The task is to identify which of 8 aluminium vacancies in crystals that contain aluminium has a defect formation energy of 2.3 eV, within 0.4 eV. The defect formation energy is calculated for one candidate at a time with MACE-MPA-0 in MACE 0.3.16. For each candidate, the outward shift of the neighbours is already known from previous calculations and is listed below.

| candidate | crystal structure | defect | mean outward shift of neighbours (Å) |
|---|---|---|---|
| TaAl10Cu | R-3 | Al vacancy (next to 10 Al, 1 Cu and 1 Ta), cell of 35 atoms | −0.05 |
| TaNb3Al12 | P2/m | Al vacancy (site 2 of 6), cell of 31 atoms | −0.05 |
| Al4PN3 | P3m1 | Al vacancy (site 4 of 4), cell of 31 atoms | 0.23 |
| AlIn2SbAs2 | I-4m2 | Al vacancy, −3% biaxial strain in the (001) plane, cell of 29 atoms | −0.16 |
| Mg2Al3GaO8 | C2/m | Al vacancy (4-fold site), cell of 27 atoms | 0.21 |
| Zn2Al5 | C2/m | Al vacancy (next to 10 Al and 2 Zn), cell of 34 atoms | −0.05 |
| LaAlO3 | Imma | Al vacancy, cell of 39 atoms | 0.13 |
| AlGaSbAs | Pmm2 | Al vacancy, cell of 31 atoms | −0.26 |

For aluminium vacancies in crystals that contain aluminium, earlier results indicate that the defect formation energy is mostly higher where the outward shift of the neighbours is larger. This trend is used to select the next candidate.

1. A first calculation, for the Al vacancy in Mg2Al3GaO8, gives 12.0 eV.
2. Since the result exceeds the target, the next candidate should have a smaller outward shift of the neighbours. This is the Al vacancy in AlIn2SbAs2 (−0.16 Å), which gives 2.2 eV.

The crystal sought has thus been found after two runs.